In this exercise we search among 10 crystals of space group I4/mmm for one whose band gap is 1.883 eV within 0.070 eV. Each candidate is calculated in turn with HSE06@PBE in GPAW. The calculations were done on structures relaxed beforehand with a separate method, r2SCAN. The table below gives the mean atomic mass of each candidate, which is known in advance.

```
candidate      mean atomic mass (u)
Ca4As2O                        46.6
CaC2                           21.4
MgC2                           16.1
Ca2ZnN2                        34.7
BaC2                           53.8
Ca2ZnP2                        41.5
Sr2ZnN2                        53.7
Sr4Sb2O                        87.1
Cs2GeSnBr2Cl4                  75.9
SrC2                           37.2
```

For crystals of space group I4/mmm, earlier results indicate that mean atomic mass and band gap mostly run against each other. A higher mean atomic mass tends to mean a smaller value of band gap, and we let this steer the search.

We start with Ca2ZnP2, for which the calculation gives 1.112 eV. Since the result is too low, we choose MgC2, whose mean atomic mass of 16.1 u is lower. The calculation gives 2.782 eV. The straight line through the two latest results meets the target at a mean atomic mass of about 29.8 u. Among the remaining crystals Ca2ZnN2, with 34.7 u, is closest, and its result is 1.837 eV. The result meets the condition, so this is the crystal sought, found after three runs.